## The in-plane stress of GaInO3 (R3c) as a function of the biaxial strain in the (11-20) plane

Our aim is an in-plane stress of -4.956 GPa for GaInO3 (R3c), within 0.500 GPa, by choosing the biaxial strain in the (11-20) plane. We find the right setting through PET-MAD-S 1.6 calculations done with UPET 0.3.1. Only the following settings can be computed: -1.6, -0.8, +0.8 and +1.6 %.

The first run, at +0.8 %, gives 2.381 GPa.

We know that more stretching needs more tensile stress. With the current value too high, this points to -1.6 % as the next setting, and the run there gives -5.228 GPa.

With this, the target of -4.956 GPa is met within the tolerance, and we stop.